At which biaxial strain in the (001) plane does the volume per atom of MgZnCd2O4 (Pm) reach 14.14 Å³, within 0.02 Å³? We answer this with PBEsol calculations in Quantum ESPRESSO. Calculations can be done at 0, +1.2, +2.4 and +3.6 % only, which sets the resolution of the answer.

Starting from 0 %, the calculation returns 13.74 Å³. The current result is too low, and stretching a crystal usually gives it more volume. The search accordingly continues with +1.2 % and obtains 13.88 Å³. A straight line through the last two runs reaches the target at about +3.4 %. The nearest available setting is +3.6 %, which gives 14.15 Å³. With this, the target is met and the search is complete.